The search concerns which of 12 crystals that contain palladium has a formation energy of −0.3133 eV/atom to within 0.0300 eV/atom. Candidates are evaluated one by one using PET-OMat-S in UPET. Earlier calculations provide the volume per atom of every candidate, and these values are collected below.

\begin{tabular}{lr}
\hline
candidate & volume per atom (Å³) \\
\hline
CePdAs (P6\_3/mmc) & 21.539 \\
MnCoPdPt (Pmm2) & 14.079 \\
NiPdSiGe (P4mm) & 13.899 \\
ZrHfPd6 (P4/mmm) & 16.196 \\
In2Au3Pd2Si3 (P2/m) & 18.413 \\
Al4CuPd (P4/mmm) & 16.968 \\
Au7Pd (Fm-3m) & 17.568 \\
MnFe3Ni2Pd2 (P4mm) & 12.775 \\
Ag5PdSn2 (Pmm2) & 18.848 \\
MnZnPd2 (Pmmm) & 14.769 \\
FeNiPd2 (P2/m) & 12.990 \\
Ag2PdH4 (I4/mmm) & 10.685 \\
\hline
\end{tabular}

For crystals that contain palladium, it is known from earlier results that the formation energy is mostly lower where the volume per atom is larger. This relation is applied when candidates are chosen.

1. The first candidate, ZrHfPd6, yields a formation energy of −0.8437 eV/atom.
2. The result lies below the target, and the next candidate is therefore MnFe3Ni2Pd2, whose volume per atom is smaller at 12.775 Å³. A value of −0.0434 eV/atom is obtained.
3. Linear estimation based on the last two results indicates a volume per atom of roughly 13.929 Å³. The candidate nearest to this, NiPdSiGe at 13.899 Å³, results in −0.3256 eV/atom.

This crystal is therefore the one sought, and the search was ended after three runs.